The aim is to find which of 12 crystals of space group I-42d has a band gap of 4.46 eV, to within 0.10 eV. The band gap is calculated for one candidate at a time with SCAN in VASP. These calculations start from structures that had already been relaxed with r2SCAN. The table below gives the known mean atomic mass of every candidate.

```
candidate	mean atomic mass (u)
AlAgS2	50
InAgSe2	95
NaInS2	50
LiInS2	46
AgGaS2	60
TlCuSe2	106
InAuS2	94
CuInS2	61
CdSnAs2	95
GeO2	35
ZnGeP2	50
CuAsN2	42
```

Candidates are picked using a trend seen in earlier results for crystals of space group I-42d, where a higher mean atomic mass mostly goes with a smaller band gap.

1. The first calculation, for TlCuSe2, gives a band gap of 0.00 eV.
2. Since this lies below the target, the next candidate is GeO2, with a lower mean atomic mass of 35 u. It gives 4.42 eV.

With this result the crystal sought has been found, and the search ends.